## The maximum zone-centre phonon frequency without LO shift of crystals that contain titanium: a search for a target value

The task is to find, among 12 crystals that contain titanium, one whose maximum zone-centre phonon frequency without LO shift equals 656 cm⁻¹ within 10 cm⁻¹. Calculations with PBEsol in the unnamed plane-wave code are done one candidate at a time.

Each candidate's mean nearest-neighbour distance is available from earlier calculations. These values appear in the table that follows.

```
candidate      structure  mean nearest-neighbour distance (Å)
ZrTiVN3             P3m1                                2.117
TiWN              Pmn2_1                                2.058
TiWSi2Ge2           P4mm                                2.658
Hf2TiVN4          I4/mmm                                2.169
ZrHf2TiN4           C2/m                                2.199
Ca2Ti2MnO8          C2/m                                1.954
Ti2CoCu           P4/mmm                                2.583
Ti3Ta3Al2C4        P-3m1                                2.245
CdTiO3               R-3                                1.945
Ti2Al2NiCu2Pt      P-4m2                                2.573
MgTiTa2O8             P2                                1.925
TiTaVC2              R3m                                2.096
```

Among crystals that contain titanium, a larger mean nearest-neighbour distance mostly goes with a lower maximum zone-centre phonon frequency without LO shift. We use this to guide the search.

1. The search starts with ZrTiVN3, which gives 602 cm⁻¹.
2. The result lies below the target. We therefore turn to a crystal with a smaller mean nearest-neighbour distance: TiWN, at 2.058 Å. Its value is 631 cm⁻¹.
3. On a linear estimate, the target corresponds to a mean nearest-neighbour distance of about 2.007 Å. The nearest remaining candidate is Ca2Ti2MnO8, with a mean nearest-neighbour distance of 1.954 Å. It yields 674 cm⁻¹.

This search closes without a result after three runs. Its guiding rule and the values found so far point to a mean nearest-neighbour distance above 1.954 Å and below 2.058 Å. No candidate left untried lies in that window. The best approach was 674 cm⁻¹, for Ca2Ti2MnO8.